At what share of Gd replaced by Y does the lattice parameter a of GdScO3 (Pnma) come to 5.727 Å, within 0.002 Å? Calculations with HSE06 in the unnamed plane-wave code answer this. The available settings are limited to 0, 25, 50, 75 and 100 %.

At 100 %, the first calculation yields 5.693 Å. The value from the first run, made at one end of the range of settings, is too low. The remaining candidates all lie on one side of it. Taking 50 % next, we get 5.716 Å.

Drawing a straight line through the last two results, we expect the target near 26 %. We take the closest available setting, 25 %, and get 5.727 Å. The result falls within the tolerance, so the search is finished after three runs.

All the runs from this section are collected in the following table, in the order in which they were done.

| share replaced (%) | a (Å) |
|---|---|
| 100 | 5.693 |
| 50 | 5.716 |
| 25 | 5.727 |